This experiment searches 9 crystals of space group R3c for a minimum direct gap of 4.1 eV, with a tolerance of 0.2 eV. The minimum direct gap of each candidate is obtained separately with HSE06 in VASP 6.6.1. Earlier calculations give the following values of volume per atom for the candidates.

```json
[
  {"candidate": "LiTaS3", "volume per atom (Å³)": 18.99},
  {"candidate": "AlBiO3", "volume per atom (Å³)": 11.10},
  {"candidate": "ScAlO3", "volume per atom (Å³)": 9.78},
  {"candidate": "AlGaO3", "volume per atom (Å³)": 9.04},
  {"candidate": "AlInO3", "volume per atom (Å³)": 10.16},
  {"candidate": "LiNbO3", "volume per atom (Å³)": 10.51},
  {"candidate": "ZnSnO3", "volume per atom (Å³)": 11.27},
  {"candidate": "LiTaSe3", "volume per atom (Å³)": 21.91},
  {"candidate": "LiTaO3", "volume per atom (Å³)": 10.51}
]
```

For crystals of space group R3c, previous results show that the minimum direct gap is mostly smaller where the volume per atom is larger. The next candidate is chosen with this in mind.

The first candidate is ZnSnO3, and its minimum direct gap comes out at 3.2 eV.

The result falls short of the target. The next candidate therefore has a smaller volume per atom: AlGaO3 (9.04 Å³), which gives 6.0 eV.

The result exceeds the target. The next candidate therefore has a larger volume per atom: AlBiO3 (11.10 Å³), which gives 4.2 eV.

The result matches the target of 4.1 eV, so this crystal is the one looked for, found after three runs.